Search among 9 films that contain nickel for a net spin moment per atom of 1.06 μB, within 0.05 μB. Method: vdW-DF-cx in SIESTA, one candidate per run. Before these calculations, all structures had been relaxed with PBE.

The density of states near the Fermi level of each candidate is known from earlier calculations:

```
candidate     crystal structure    film  DOS within 0.2 eV of the Fermi level (states/eV per atom)
FeNi3(111)           Cu3Au type   6.1 Å                                                        1.0
Ni2Pd(11-20)              P-3m1   5.3 Å                                                        2.0
FeNi(11-20)             WC type   8.8 Å                                                        1.0
NiPt(11-20)             WC type   8.2 Å                                                        1.7
Fe3Ni2(001)                Immm  20.0 Å                                                        0.9
NiO(001)              rock salt   8.4 Å                                                        0.8
CoNiPt(001)                P2/m   6.4 Å                                                        1.3
NiPd(100)                  Pmmn   9.4 Å                                                        1.8
Ni3Pt2(001)                C2/m   8.4 Å                                                        1.7
```

Guide for the choice: in earlier results on films that contain nickel, those with a higher density of states near the Fermi level mostly had a smaller net spin moment per atom. Candidate 1, Fe3Ni2(001): net spin moment per atom 1.83 μB. A candidate with a higher density of states near the Fermi level should bring the value down. The next one is NiPt(11-20), whose density of states near the Fermi level is 1.7 states/eV per atom, and it gives 0.56 μB. The last two results, joined by a straight line, place the target near a density of states near the Fermi level of 1.4 states/eV per atom. CoNiPt(001), with 1.3 states/eV per atom, is closest of those left. Result: 1.03 μB. This is the crystal that was sought. The search ends.